At what share of In replaced by Pb does the density of states near the Fermi level of In2Ru (P4/mmm) come to 0.561 states/eV per atom, within 0.030 states/eV per atom? This is answered by calculations with PBEsol, carried out in the unnamed code. The data set contains runs for 0, 25, 50, 75 and 100 %, and for no other settings.

The first run, at 0 %, gives 0.478 states/eV per atom. The first run used a setting at one end of the available range, and its value came out too low. Only settings on one side of it remain, so the next run uses 25 %. It gives 0.579 states/eV per atom. That lies close enough to the target of 0.561 states/eV per atom, so no further runs are needed.